### Screening crystals that contain phosphorus for a target density

Which of 13 crystals that contain phosphorus has a density of 3.814 g/cm³, to within 0.100 g/cm³? I answer it with MACE-MPA-0 in MACE 0.3.16, one candidate after another.

For each candidate, the mean atomic mass is already known. The table gives it.

| candidate | structure | mean atomic mass (u) |
|---|---|---|
| LiMgP | half-Heusler | 21 |
| In3B2Sb4P | R3m | 88 |
| La2FeP2Se | P-6m2 | 79 |
| AlGa2SbP4 | P-4m2 | 52 |
| B7Sb3P4 | R3m | 40 |
| AlGa3In2As5P | Cm | 73 |
| In4SbAs2P | Amm2 | 95 |
| B4P3N | Pm-3m | 19 |
| InB3P4 | P-43m | 34 |
| SnP | rock salt | 75 |
| Ta2AsP | P-6m2 | 117 |
| Ba2PCl | R-3m | 85 |
| ZnSiSbP | I2_12_12_1 | 62 |

The choice follows a trend from earlier results for crystals that contain phosphorus: a higher mean atomic mass mostly comes with a higher density.

First comes ZnSiSbP. Its density is 4.349 g/cm³.

Too high, so I move to a lower mean atomic mass. AlGa2SbP4 has 52 u and comes out at 3.769 g/cm³.

This lies within the tolerance, so the search ends with this crystal after two runs.